Question: at which biaxial strain in the (100) plane does the mean nearest-neighbour distance of HfPtSe4 (P2/m) reach 2.577 Å, within 0.001 Å? Calculations with PBE+D3(BJ) in VASP 6.6.1 answer it. Runs are available only at -1.6, -0.8, 0, +0.8 and +1.6 %.

Starting at 0 % gives 2.574 Å.

The value is too low, and stretching a crystal usually moves its atoms apart. So +0.8 % comes next. It gives 2.577 Å.

That is close enough to 2.577 Å. Search done after two runs.